We want to find the pressure at which Sc2Sn2O7 (Fd-3m) has a density of 5.54 g/cm³, give or take 0.02 g/cm³. To find it, we run rigid-ion Morse in LAMMPS. We can only run the calculation at a fixed set of settings, namely 0, 3, 6 and 12 GPa.

Starting at 0 GPa, the result is 5.45 g/cm³.

The current value is too low. It is known that pressure raises the density. Following that, the next setting is 3 GPa, with a result of 5.55 g/cm³.

This result is within the tolerance, which ends the search.